### Searching crystals of three elements for a given formation energy

We seek, among 8 crystals of three elements, one with a formation energy of -2.25 eV/atom (tolerance 0.08 eV/atom). Candidates are calculated one by one with SevenNet-l3i5 in SevenNet.

We begin with the mean nearest-neighbour distance of each candidate, known from earlier calculations.

\begin{tabular}{lr}
\hline
candidate & mean nearest-neighbour distance (Å) \\
\hline
Ru2SiGe (P2\_1) & 2.419 \\
Si3SnO8 (C2/m) & 1.813 \\
LaOs3Si2 (P6/mmm) & 2.613 \\
BaAl2In2 (Imm2) & 2.957 \\
Al2Cl5F (I4/mmm) & 2.176 \\
NaBO2 (P2\_1/c) & 1.596 \\
Lu4Ti3O12 (R-3) & 2.009 \\
In2CO (R-3m) & 2.380 \\
\hline
\end{tabular}

We are guided by earlier results for crystals of three elements: where the mean nearest-neighbour distance is larger, the formation energy is mostly higher as well.

The first candidate is In2CO. Its formation energy comes out at 0.02 eV/atom.

Above target, so the next candidate has a smaller mean nearest-neighbour distance. This is NaBO2, at 1.596 Å, giving -2.25 eV/atom.

That matches the target within the tolerance, and the search is complete after two runs.